Among 13 crystals that contain chromium, we look for a mean nearest-neighbour distance of 2.46 Å, within 0.02 Å, and run PBE in CP2K 2026.2 on one candidate at a time. The following table lists the mean atomic mass, known beforehand for every candidate.

| candidate | structure | mean atomic mass (u) |
|---|---|---|
| Na2CrInO4 | C2/m | 34.6 |
| Cr6Cu2CN | Fm-3m | 46.5 |
| Cr2WB3 | Cmcm | 53.4 |
| La2CrO6 | I-42m | 47.3 |
| TiCrCoNiSb2 | R3m | 76.8 |
| CrRe2O9 | P4/mmm | 47.4 |
| K2MgCrF6 | I4/mmm | 26.8 |
| CrWB2 | Amm2 | 64.4 |
| TaVCrC | P-3m1 | 74.0 |
| CrN | I4/mmm | 33.0 |
| CrWP4 | Cm | 60.0 |
| Cr3Ga2Mo3 | R32 | 72.9 |
| NaLiCr2F8 | Immm | 23.8 |

The choice follows a trend in earlier results for crystals that contain chromium: a higher mean atomic mass usually comes with a larger mean nearest-neighbour distance.

Our first calculation, on NaLiCr2F8, returns 1.96 Å. The value falls short, so we move to Cr3Ga2Mo3, with a higher mean atomic mass of 72.9 u. It returns 2.46 Å. This crystal meets 2.46 Å, and the search concludes.